Task: find the share of In replaced by Ga at which the volume per atom of InAs (wurtzite) reaches 29.48 Å³, within 0.30 Å³. Calculations use PBE in the unnamed plane-wave code. The run grid is fixed at 0, 25, 50, 75 and 100 %. Points between these settings cannot be run.

The first run is at 50 %. It gives 26.67 Å³. Too low, and one point cannot show the trend. Second run at 25 %: 28.16 Å³. A linear estimate puts the target near 3 %. The run at 0 %, the nearest available, gives 29.61 Å³. The target was 29.48 Å³. This result is within the tolerance, so the search stops.

The table gives every run described above, in order of execution.

```json
[
  {"share replaced (%)": 50, "volume per atom (Å³)": 26.67},
  {"share replaced (%)": 25, "volume per atom (Å³)": 28.16},
  {"share replaced (%)": 0, "volume per atom (Å³)": 29.61}
]
```